Which share of Ge replaced by Si gives Ge3N4 (P31c) a band gap of 3.898 eV, within 0.080 eV? Runs with LDA in VASP 6.6.1 are carried out until this is settled. Runs are available at 0, 25, 66.7, 75 and 100 % and at no other settings.

A first calculation is made at 25 %. The result is 3.122 eV. Too low so far. To find out which way the value moves, we try 66.7 % and obtain 3.861 eV. Since this is within the tolerance, the search is complete.